Finding the pressure that gives AgCl (rock salt) a target lattice parameter a

This brief looks for the pressure at which AgCl (rock salt) has a lattice parameter a of 5.58 Å, to within 0.01 Å. The calculations use PBE and are run with SIESTA. For reference, the available settings are 0, 1, 2 and 4 GPa, and no others.

Starting at 0 GPa, the calculation gives 5.62 Å.

The value so far is too high. Since pressure usually shortens the lattice parameters, the next run moves to 1 GPa, which gives 5.58 Å.

This falls within the tolerance, so the search is complete.